The search covers 14 crystals that contain bismuth. Its aim is an elastic constant C11 of 182.1 GPa, within 5.0 GPa. Each step is one calculation with MACE-MPA-0 in MACE 0.3.16.

Each candidate has a formation energy from earlier calculations. These values are collected in the table.

```
candidate            formation energy (eV/atom)
Mg4PbBi2P2 (P4/mmm)                     -0.2046
Bi2TeO2 (I4/mmm)                        -1.0385
TiAlBi2O6 (P4/mmm)                      -2.1403
GaInBi2O6 (P-6m2)                       -1.5749
Zn4Bi3Sb (P-6m2)                         0.0947
YBiO4 (I4_1/amd)                        -2.0035
BiSb7 (R3m)                              0.0024
TiBiO3 (R3m)                            -2.1696
Li2BiSbS4 (P4/mmm)                      -0.6468
Al8Bi3Sb3P2 (P3m1)                      -0.1119
GaInBiP (P3m1)                          -0.0123
AgPtRhBi (F-43m)                         0.0301
Rb6BiAs (P4/mmm)                        -0.2508
LiNiRhBi (F-43m)                        -0.1385
```

Earlier results for crystals that contain bismuth show a trend. Those with a higher formation energy mostly have a lower elastic constant C11. This guides the choice of candidate. Candidate one is YBiO4. The calculated value is 136.4 GPa. The value is too low. The search moves to a lower formation energy. For TiBiO3, with -2.1696 eV/atom, the result is 179.7 GPa. This crystal meets the target of 182.1 GPa. The search ends here.